The search seeks, among 14 crystals that contain tantalum, one with a density of states near the Fermi level of 0.247 states/eV per atom to within 0.040 states/eV per atom, calculating each candidate in turn with PBE in Elk. Structural relaxation preceded the calculations and was done with PBEsol. Known values of mean atomic mass for the candidates are as follows.

```
candidate    structure  mean atomic mass (u)
ZrTaC2            R-3m                    74
ZrTaCN          P4/mmm                    75
TaW3             Fm-3m                   183
HfTaN2           P-6m2                    97
Ti2TaVSi4         Pmm2                    55
Ta3Sn            Pm-3n                   165
TaNbMo2        Heusler                   116
TaPt2Te2Se4       C2/m                   127
TaPbSe2          P-6m2                   137
HfTaC2           P-4m2                    96
TiTaC2            R-3m                    63
TiTa             P-3m1                   114
HfTaC2            R-3m                    96
TaNb2N3          P-6m2                    68
```

Earlier results for crystals that contain tantalum show that those with a higher mean atomic mass mostly have a higher density of states near the Fermi level, which guides the choice of candidates.

For ZrTaCN, the first candidate, the density of states near the Fermi level comes out as 0.317 states/eV per atom.

The value is too high. TaNb2N3 is calculated next, because its mean atomic mass of 68 u is lower. The result is 0.090 states/eV per atom.

To raise the result, ZrTaC2, with a higher mean atomic mass of 74 u, is calculated next: 0.281 states/eV per atom.

It is thus the crystal sought, found after three runs.